Going through crystals that contain palladium to match a c-axis product of resistivity and mean free path

Here we have 13 crystals that contain palladium, and we want the one whose c-axis product of resistivity and mean free path is 14.046 ×10⁻¹⁶ Ω m², give or take 0.300 ×10⁻¹⁶ Ω m². The c-axis product of resistivity and mean free path of each candidate gets calculated with PBE in VASP, one after the other.

From earlier calculations we already know the Fermi velocity of each candidate:

| candidate | mean Fermi velocity (×10⁵ m/s) |
|---|---|
| Hf2Pd (I4/mmm) | 4.47 |
| CoNiPd (P3m1) | 2.92 |
| CoCuPd (P3m1) | 3.08 |
| Fe2PdPt (P4mm) | 3.61 |
| CoNiPdPt (P4mm) | 3.19 |
| FePdRh2 (P4mm) | 2.75 |
| Ni2PdPt (I4/mmm) | 2.55 |
| FePd (NiAs type) | 3.54 |
| Co2PdPt (I4/mmm) | 2.99 |
| FePdPt (P3m1) | 4.53 |
| Mn2PdPt (P4mm) | 2.48 |
| Ni2PdPt (R-3m) | 2.86 |
| MnPd (NiAs type) | 4.84 |

Earlier results for crystals that contain palladium show that those with a higher Fermi velocity mostly have a larger c-axis product of resistivity and mean free path, so we use that to choose.

1. Starting with Fe2PdPt, we get a c-axis product of resistivity and mean free path of 18.602 ×10⁻¹⁶ Ω m².
2. That is too high, so a crystal with a lower Fermi velocity comes next: Ni2PdPt (I4/mmm), with a Fermi velocity of 2.55 ×10⁵ m/s. It gives 6.727 ×10⁻¹⁶ Ω m².
3. Taking a straight line through the last two results, the target lands at a Fermi velocity near 3.20 ×10⁵ m/s, so we try CoNiPdPt, at 3.19 ×10⁵ m/s, and get 9.806 ×10⁻¹⁶ Ω m².
4. Below the target. Next is FePd, whose Fermi velocity is higher at 3.54 ×10⁵ m/s, giving 13.352 ×10⁻¹⁶ Ω m².

So this is where the search ends up after four runs. From the results so far and the rule we used to steer it, the crystal we want should have a Fermi velocity between 3.54 ×10⁵ m/s and 3.61 ×10⁵ m/s, with 14.046 ×10⁻¹⁶ Ω m² as the goal. None of the candidates we haven't tried yet falls inside that range. The closest result was for FePd, at 13.352 ×10⁻¹⁶ Ω m².